The task is to find the share of Se replaced by S at which WSe2 (single layer) has a lattice parameter a of 3.2460 Å. A result within 0.0040 Å counts. We use GFN1-xTB in tblite 0.8.0. Runs are possible at 0, 33.3, 50, 83.3 and 100 %, and at no other setting.

Run one, at 83.3 %, gives 3.2194 Å. Too low. We need a second point to see which way the value moves. At 100 % it is 3.2079 Å. Draw a straight line through the last two runs. It reaches the target at about 45 %. The nearest available setting is 50 %. It gives 3.2454 Å. This is within the tolerance, and the search ends. In total we made three runs.

The runs above are summarised below. Read the table from top to bottom to follow the order of work.

| share replaced (%) | a (Å) |
|---|---|
| 83.3 | 3.2194 |
| 100 | 3.2079 |
| 50 | 3.2454 |